This search addresses the biaxial strain in the (10-10) plane at which InP (wurtzite) attains a volume per atom of 25.23 Å³ (tolerance 0.04 Å³), using VASP at the r2SCAN level. The search was confined to the discrete settings -2.4, -1.6, -0.8 and 0 %.

The first run, at 0 %, gives 25.73 Å³. The value obtained so far was too high. Since stretching a crystal usually gives it more volume, the search was moved to -0.8 %, where 25.48 Å³ was obtained. From a straight line through the two most recent results, the target is expected at about -1.60 %. At -1.6 %, the nearest available setting, 25.22 Å³ is obtained. This result is within the tolerance, so the search was concluded.